At which strain along [0001] under uniaxial stress does the maximum zone-centre phonon frequency without LO shift of GdGa3O6 (R3) come to 688.7 cm⁻¹, within 1.0 cm⁻¹? Calculations with r2SCAN, performed in the unnamed code, are used to answer this. Calculations are available only at the following settings: -2.4, -1.2, 0, +1.2 and +2.4 %.

The starting point is 0 %. The result there is 694.9 cm⁻¹. The result lies above the target. To establish the direction, a second run is carried out at +1.2 %, which yields 688.8 cm⁻¹. The result is close enough to the target, and the search stops after two runs.